Tuning the band gap of Al2O3 (R-3) by share of Al replaced by Ga

The study seeks the share of Al replaced by Ga at which Al2O3 (R-3) has a band gap of 2.268 eV, within 0.200 eV. We run PBE in VASP 6.6.1 to find it. Runs are available at 0, 25, 50, 75 and 100 % and at no other setting.

We start at 25 % and obtain 4.485 eV. Since the value exceeds the target and one run gives no direction, we add a run at 50 %. It returns 3.545 eV. From the last two runs, a linear estimate puts the target at about 84 %. The run at 75 %, the nearest available setting, returns 2.905 eV. The linear estimate from the last two runs points to about 100 %, so we run at 100 %, the closest available setting. It yields 2.360 eV. This is within the tolerance, so the search ends.

We collect all runs in the following table, in the order in which they are made.

```
share replaced (%)	band gap (eV)
25	4.485
50	3.545
75	2.905
100	2.360
```